Aim: among 12 films with (11-20) faces, find one with an ionisation energy of 5.34 eV, within 0.05 eV. Candidates are calculated one by one with r2SCAN in GPAW. Crystal structures were relaxed with PBE before these calculations.

Each candidate has a known band gap from earlier calculations. They are as follows.

| candidate | crystal structure | film | band gap (eV) |
|---|---|---|---|
| ScH2Cl(11-20) | P6/mmm | 7.1 Å | 1.51 |
| LiCuCl2(11-20) | P3m1 | 7.8 Å | 2.76 |
| AlGaB2N4(11-20) | P3m1 | 7.2 Å | 2.43 |
| Al2GaAsP2(11-20) | P3m1 | 3.9 Å | 2.37 |
| LiGaAsI(11-20) | R3m | 6.2 Å | 1.11 |
| GaAlAs2(11-20) | R3m | 4.1 Å | 2.06 |
| SiGe3(11-20) | P3m1 | 8.0 Å, H-capped | 1.65 |
| MgCdTe2(11-20) | P3m1 | 9.3 Å | 2.45 |
| BN(11-20) | wurtzite | 7.7 Å | 4.54 |
| Mg3TeSeS(11-20) | P3m1 | 4.3 Å | 3.52 |
| AlInAsP(11-20) | R3m | 12.4 Å | 1.36 |
| GaInP2(11-20) | P3m1 | 8.1 Å | 1.96 |

For films with (11-20) faces, earlier results link a larger band gap with a higher ionisation energy in most cases. That trend steers the choice of candidate. First candidate: MgCdTe2(11-20). It gives 5.96 eV. Since the value is too high, AlInAsP(11-20) is chosen for its smaller band gap of 1.36 eV. Its result is 5.36 eV. Having found the crystal that meets the target, the search stops after two runs.